The task is to pick, from 13 films that contain magnesium, a crystal whose band gap is 3.113 eV, give or take 0.100 eV. Each candidate is calculated in turn with PBEsol, using Quantum ESPRESSO 7.5.

For each candidate, the mean nearest-neighbour distance is already known from earlier calculations. The table that follows lists them.

| candidate | crystal structure | film | mean nearest-neighbour distance (Å) |
|---|---|---|---|
| Li3Mg4CuN4(101) | – | 12 Å, Cu at the surface | 1.99 |
| MgSe(110) | zinc blende | 12.6 Å | 2.53 |
| MgGeN2(11-20) | R3m | 6.4 Å | 1.85 |
| MgPb2(11-20) | P-6m2 | 3.5 Å | 3.09 |
| MgZn2Se3(010) | Imm2 | 18.3 Å | 2.44 |
| MgCd2AsP(11-20) | P3m1 | 4.2 Å | 2.60 |
| SrMg4PbC2O2(11-20) | – | 8 Å, Pb at the surface | 2.11 |
| MgSiO3(001) | C2/c | 7.4 Å | 1.70 |
| Mg2Si2SO5(100) | – | 12 Å, S at the surface | 1.75 |
| Ba2MgSO6(110) | Fm-3m | 8.2 Å | 1.94 |
| Mg2Si2SeO5(100) | – | 12 Å, Se at the surface | 1.76 |
| Mg3Sc(111) | – | 8 Å, Mg at the surface | 3.13 |
| MgZnO2(10-10) | R-3m | 3.5 Å | 1.98 |

Among films that contain magnesium, a larger mean nearest-neighbour distance mostly goes together with a smaller band gap, as earlier results show. This gives us a useful hint for choosing the next candidate.

First we take MgGeN2(11-20), for which the band gap is 1.007 eV.

Since the value is too low, a crystal with a smaller mean nearest-neighbour distance is chosen next. This is MgSiO3(001), with 1.70 Å, and it gives 3.094 eV.

This falls within the tolerance, so the search is complete after two runs, and this crystal is our answer.